## Status of the search among crystals that contain carbon for a wanted mean nearest-neighbour distance

The question is which of 11 crystals that contain carbon has a mean nearest-neighbour distance of 2.206 Å, within 0.020 Å. I answer it by calculating the candidates one after another with PBE in VASP 6.6.1.

The candidates are listed below with their known values of mean atomic mass.

```
candidate	structure	mean atomic mass (u)
Ta4NbMoC2N4	P3m1	83
TmNi2B2C	I4/mmm	53
B4C3	R-3m	11
NbSi7C8	R3m	24
Hf4CN2	I4/mmm	108
Ge4PbC3	P3m1	67
HfNbMoC	P-6m2	95
Si3Ge3Sn2C2	P3m1	56
Si3C	R3m	24
Zr3HfC2N2	Imm2	63
Si5Ge2C3	P3m1	32
```

I used a trend from earlier results for crystals that contain carbon. Those with a higher mean atomic mass mostly also have a larger mean nearest-neighbour distance.

1. I started with Hf4CN2. Its mean nearest-neighbour distance comes out as 2.244 Å.
2. Since the result is too high, I moved to HfNbMoC, whose mean atomic mass is lower at 95 u. The result is 2.385 Å.
3. Against the rule of thumb, HfNbMoC took the result further from the target. The mean atomic mass is clearly not the only factor, and the search goes on. Since the result is too high, I moved to Ge4PbC3, whose mean atomic mass is lower at 67 u. The result is 2.004 Å.
4. Drawing a straight line through the two latest results suggests a mean atomic mass of roughly 82 u. The closest remaining crystal is Ta4NbMoC2N4, at 83 u, which yields 2.217 Å.

This crystal is the one that matches the target of 2.206 Å, so the search is complete.